### Matching a target band gap within a set of crystals that contain indium

Which of 12 crystals that contain indium has a band gap of 2.2 eV, to within 0.1 eV? To answer this, the band gap is calculated candidate by candidate with SCAN, using VASP. The crystal structures were taken from an earlier relaxation with PBEsol. To guide the search, we use the mean atomic mass, which is known for each candidate and is shown below.

```
candidate      structure  mean atomic mass (u)
YScIn2N4            P2/m                  52.4
Ga2InAs2P          I-4m2                  72.5
Ga3InO6               Cm                  42.0
MgGa2In2CdO8          Cm                  45.3
AlInHgTe4            I-4                 121.8
GaIn2Sb3            P3m1                 110.8
Lu6ZnInC2         P4/mmm                 125.4
GaInAsP             Pmm2                  72.6
ScGa2InN4             P1                  44.4
GaInSbP       I2_12_12_1                  84.3
InCuAgPd3           P3m1                 100.9
InCd2             I4/mmm                 113.2
```

Since earlier results for crystals that contain indium show a smaller band gap mostly accompanying a higher mean atomic mass, this relation serves as a guide in the search.

As the first candidate we take MgGa2In2CdO8. Its band gap comes out at 1.8 eV. This is too low, so the next candidate should have a lower mean atomic mass. We choose Ga3InO6, whose mean atomic mass is 42.0 u, and obtain 2.2 eV. Since the value falls inside the tolerance, the search ends here with this crystal as the one sought.